Setting the strain along [010] under uniaxial stress to reach a chosen volume per atom in Al5GaSb3P3 (Cm)

The aim is to find the strain along [010] under uniaxial stress that gives Al5GaSb3P3 (Cm) a volume per atom of 25.077 Å³, to within 0.030 Å³. We run calculations with PET-OMat-S in UPET to find it. The runs are limited to -2, -1, 0, +1 and +2 %.

We begin with a run at 0 %. It gives 25.348 Å³.

The value so far is too high. We know that stretching a crystal usually gives it more volume. So the next run used -2 %. It gave 25.095 Å³. This is within the tolerance of the target, so the search ends.